# Searching crystals that contain lead for a target shear modulus

The search covers 9 crystals that contain lead and looks for a shear modulus of 37.23 GPa ± 2.00 GPa. Each candidate gets its own MACE-MPA-0+D3(BJ) calculation in MACE.

The formation energy of each candidate is known from earlier calculations and appears below.

```
candidate  structure  formation energy (eV/atom)
TiPbBi2O6         R3                      −1.896
ScTaPb2O6     P2_1/c                      −2.583
Ba2ZrPbO6      Fm-3m                      −2.712
PbGeO3           R32                      −1.423
Zn2PbI6          R3m                      −0.825
MnPbI2Cl2       P2/m                      −1.084
SiSn2PbO8         C2                      −1.796
LaTaPb2O6       C2/m                      −2.528
Ba2TiPbO6     P4/mmm                      −2.599
```

Earlier results on crystals that contain lead guide the selection. Where the formation energy is higher, the shear modulus is mostly lower.

1. The search begins with SiSn2PbO8, whose shear modulus is 28.26 GPa.
2. Since the value is too low, we choose TiPbBi2O6, whose formation energy is lower at −1.896 eV/atom. Its result is 14.56 GPa.
3. For TiPbBi2O6, the value moves the wrong way. The formation energy alone does not settle the outcome. Since the value is too low, we choose LaTaPb2O6, whose formation energy is lower at −2.528 eV/atom. Its result is 37.37 GPa.

This crystal meets the target of 37.23 GPa. The search ends after three runs.